### Matching a wanted maximum zone-centre phonon frequency without LO shift in Si (diamond) by changing the strain along [111] under uniaxial stress

For Si (diamond), I look for the strain along [111] under uniaxial stress at which the maximum zone-centre phonon frequency without LO shift comes to 518.6 cm⁻¹, within 0.6 cm⁻¹, using MEAM in LAMMPS. The available runs cover -3, -2, -1 and 0 %, with nothing in between.

The first result, at 0 %, is 514.3 cm⁻¹. A value below the target came from the very first run, which used an extreme setting. Only the settings on the opposite side are left, and −2 % is tried next, giving 520.1 cm⁻¹. The results at −2 % and 0 % lie on either side of the target, so −1 % is next. It gives 517.2 cm⁻¹. Although 518.6 cm⁻¹ falls between the results for the neighbouring settings −2 % and −1 %, neither of them comes within the tolerance, so the search ends without a match. Of the two, −1 % comes closest with 517.2 cm⁻¹, and interpolating linearly between them puts the target near −1.5 %.

The table below lists all the runs I describe above, in the order I ran them.

| strain (%) | max. phonon at Γ, no LO shift (cm⁻¹) |
|---|---|
| 0 | 514.3 |
| −2 | 520.1 |
| −1 | 517.2 |